Screen of crystals of space group P31m by minimum optical phonon frequency

Using MACE-MPA-0 in MACE 0.3.16, the minimum optical phonon frequency is calculated candidate by candidate until one of the 12 crystals of space group P31m comes within 3.00 cm⁻¹ of 90.86 cm⁻¹.

Each candidate's bulk modulus comes from earlier calculations and is shown in the following table.

| candidate | bulk modulus (GPa) |
|---|---|
| Mg3Si2GeSb6 | 36.56 |
| CaZn5O6 | 114.97 |
| Cd5CuO6 | 94.54 |
| Al6As3P2N | 86.39 |
| HfV2Si3C6 | 189.63 |
| V5Mn5Si6 | 156.51 |
| Al2Ga3InP3N3 | 87.77 |
| Mg3Si2GeN6 | 128.43 |
| NiBi2 | 43.74 |
| In6P5N | 71.43 |
| Mg3Si2GeAs6 | 43.02 |
| Mg3Si2GeP6 | 52.85 |

Among crystals of space group P31m, a higher bulk modulus has mostly gone with a higher minimum optical phonon frequency in earlier results, and the search uses this as a guide.

1. The first candidate is Mg3Si2GeAs6, and its minimum optical phonon frequency comes out as 55.29 cm⁻¹.
2. The result falls short of the target. Moving to a higher bulk modulus, the next candidate is Al2Ga3InP3N3 (87.77 GPa), which gives 90.90 cm⁻¹.

The search ends here, since this crystal meets the target of 90.86 cm⁻¹.